## Setting the share of Se replaced by Te to match a wanted volume per atom for Pb2SeS (R-3m)

This search looks for the share of Se replaced by Te that brings the volume per atom of Pb2SeS (R-3m) to 28.87 Å³ within 0.10 Å³, using VASP with HSE06. The settings available for a run are 0, 25, 50, 75 and 100 %, and nothing in between.

Our first setting is 100 %, which gives 30.32 Å³. With the first run at the end of the range already too high, every remaining candidate lies on one side. The workflow picks 50 % and obtains 29.16 Å³. That moved in the right direction, though not far enough. The next run is at 25 %, further on, and gives 28.55 Å³. No available setting meets the target. Neighbouring settings 25 % and 50 % bracket 28.87 Å³, yet both results fall outside the tolerance. Of the two, 50 % comes closest at 29.16 Å³, and linear interpolation puts the target near 38 %.